# Progress on finding the biaxial strain in the (001) plane that gives Ti3TaSi4 (Pmmm) the wanted density

The question for this part of the work was at what biaxial strain in the (001) plane the density of Ti3TaSi4 (Pmmm) comes to 6.01 g/cm³, within 0.01 g/cm³. We answered it with r2SCAN calculations in VASP. The set of settings we were able to run comprises -0.8, 0, +0.8 and +1.6 % and nothing else.

At 0 %, the first calculation returned 6.12 g/cm³.

Since stretching a crystal usually lowers its density, and the value found so far was too high, the search shifted to +1.6 %, where the result was 6.02 g/cm³.

This lies within the tolerance, so the search ended here after two runs.